**Screening sheets that contain selenium by minimum direct gap**

Using PBE+D3(BJ) in VASP, I calculate the minimum direct gap of 9 sheets that contain selenium one at a time until one gives 1.16 eV within 0.04 eV.

The table gives the mean nearest-neighbour distance of each candidate, taken from earlier calculations.

| candidate | form | mean nearest-neighbour distance (Å) |
|---|---|---|
| ZrTeSe | 2 layers | 2.753 |
| SiSeS | turned 180°, Se over Si | 2.372 |
| PtSeS | parallel, Se over Pt | 2.442 |
| GaSe | turned 180°, Se over Ga | 2.462 |
| BiSbSe3 | turned 180°, Se over Se | 2.859 |
| ScSbTe2Se | turned 180°, Se over a deeper Te | 2.846 |
| GaInTeSe | turned 180°, Te over a hollow | 2.649 |
| Al2SeS | parallel, Se over Al | 2.383 |
| Bi2SbAsTe5Se | single layer | 2.944 |

For sheets that contain selenium, a larger mean nearest-neighbour distance has mostly gone with a smaller minimum direct gap in earlier results, and this guided my choice. The first candidate is ScSbTe2Se, with a minimum direct gap of 0.50 eV. The last result falls short, so I turn to GaInTeSe, whose mean nearest-neighbour distance of 2.649 Å is smaller. This gives 1.03 eV. Too low, so next comes PtSeS with a smaller mean nearest-neighbour distance of 2.442 Å, giving 1.15 eV. This crystal meets the target of 1.16 eV, which ends the search.